# A worked search through crystals that contain niobium for a given density of states near the Fermi level

The question is which of 12 crystals that contain niobium has a density of states near the Fermi level of 0.42 states/eV per atom, within 0.02 states/eV per atom. It is answered by calculating the density of states near the Fermi level of the candidates one by one, with PBEsol+SOC in VASP. The crystal structures used here had been relaxed beforehand with a different method, r2SCAN. The mean atomic mass of each candidate is already known and is listed in the following table.

<table>
<tr><th>candidate</th><th>structure</th><th>mean atomic mass (u)</th></tr>
<tr><td>HfNbV2N4</td><td>P4/mmm</td><td>53.7</td></tr>
<tr><td>TaNbCN</td><td>R3m</td><td>75.0</td></tr>
<tr><td>NbPtMo2</td><td>P4/mmm</td><td>120.0</td></tr>
<tr><td>NbAlRhRu</td><td>P4mm</td><td>81.0</td></tr>
<tr><td>NbGe2</td><td>P6_222</td><td>79.4</td></tr>
<tr><td>Nb3Cu4</td><td>I4/mmm</td><td>76.1</td></tr>
<tr><td>NbAlRhW</td><td>P4mm</td><td>101.7</td></tr>
<tr><td>NbAl6Mo</td><td>P4/mmm</td><td>43.8</td></tr>
<tr><td>Ti3NbN4</td><td>Pmmm</td><td>36.6</td></tr>
<tr><td>NbAlCuRh</td><td>P4mm</td><td>71.6</td></tr>
<tr><td>TaNbRu3W</td><td>P4mm</td><td>126.8</td></tr>
<tr><td>ZrNbC2</td><td>P4/mmm</td><td>52.0</td></tr>
</table>

In earlier results for crystals that contain niobium, crystals with a higher mean atomic mass mostly showed a higher density of states near the Fermi level. Candidates are therefore picked with this trend in mind.

The first candidate is Nb3Cu4, for which a density of states near the Fermi level of 0.70 states/eV per atom is obtained.

This result is too high, so a crystal with a lower mean atomic mass is chosen next: Ti3NbN4, whose mean atomic mass is 36.6 u. It gives 0.41 states/eV per atom.

This crystal is therefore the one that was looked for, and the search is complete.